Among 11 barium-doped crystals, one with a change in volume per atom of 2.073 % (tolerance 0.200 %) is sought. Candidates are calculated one by one using SevenNet-0 in SevenNet 0.13.0. The candidates and their distances to the site's neighbours, as obtained in earlier calculations, are listed here.

\begin{tabular}{lrrr}
\hline
candidate & crystal structure & defect & mean distance to neighbours (Å) \\
\hline
Cs2TeCl6 & Fm-3m & Ba-doped, cell of 36 atoms & 3.5312 \\
CaWO4 & I4\_1/a & Ba-doped, cell of 24 atoms & 2.6892 \\
Sr2TiFeO6 & Fm-3m & Ba-doped, cell of 40 atoms & 2.8441 \\
KMgP & P4/nmm & Ba-doped, cell of 24 atoms & 3.6154 \\
Cs2ClF & R-3m & Ba-doped, −1.2\% biaxial strain in the (0001) plane, cell of 28 atoms & 2.8730 \\
YScIn2N4 & R3m & Ba-doped, cell of 32 atoms & 2.5833 \\
SrPt3P & P4/nmm & Ba-doped, cell of 30 atoms & 3.4176 \\
Cs2SnCl6 & Fm-3m & Ba-doped, cell of 36 atoms & 3.5430 \\
CsCdF3 & cubic perovskite & Ba-doped, cell of 40 atoms & 3.0028 \\
SrCd2As2 & P-3m1 & Ba-doped, cell of 30 atoms & 3.2914 \\
La2O3 & Ia-3 & Ba-doped, cell of 40 atoms & 2.6856 \\
\hline
\end{tabular}

In earlier results for barium-doped crystals, distances to the site's neighbours and changes in volume per atom mostly moved in opposite directions: a larger distance to the site's neighbours, a smaller change in volume per atom. This trend guides the selection here. The search begins with Ba-doped CsCdF3, for which the result is −0.503 %. The value falls short of the target. Next is Ba-doped La2O3, which has a smaller distance to the site's neighbours (2.6856 Å). Result: 1.246 %. Too low. Moving to a smaller distance to the site's neighbours, Ba-doped YScIn2N4 (2.5833 Å) is calculated and yields 2.262 %. The search ends here with this crystal. Total: three runs.